Selecting from films that contain sulfur a crystal with a wanted electron affinity

Which of these 9 films that contain sulfur reaches an electron affinity of 3.15 eV, within 0.10 eV? Candidates are calculated singly with HSE06@PBE in GPAW 26.7.0. The geometries come from an earlier relaxation with another method, PBEsol.

From earlier calculations, the candidates have the following values of band gap.

| candidate | crystal structure | film | band gap (eV) |
|---|---|---|---|
| Hf3S2O4(100) | – | 8 Å, S at the surface | 2.7 |
| GaInTeS(100) | Pmn2_1 | 8.2 Å | 0.9 |
| Mg3TeSeS(11-20) | P3m1 | 8.5 Å | 3.1 |
| NaYSO(11-20) | P3m1 | 4.2 Å | 3.8 |
| Al3GaS6(010) | Cm | 7.2 Å | 2.6 |
| RbLiS(100) | P4/nmm | 8.7 Å | 3.1 |
| Pb3TeSeS(11-20) | P3m1 | 4.3 Å | 2.1 |
| Zr3Sn3Se2S10(110) | – | 8 Å, Se at the surface | 1.7 |
| CdHgS2(10-10) | P6_3mc | 7.2 Å | 1.7 |

Guide: in earlier results for films that contain sulfur, the electron affinity is mostly smaller where the band gap is larger.

We start with Hf3S2O4(100): 4.57 eV. To bring the value down, we choose a larger band gap. NaYSO(11-20) has 3.8 eV and gives 1.95 eV. Since the value is too low, Mg3TeSeS(11-20) follows, its band gap being smaller at 3.1 eV. It yields 3.10 eV. The search ends here: this crystal is the one sought, after three runs.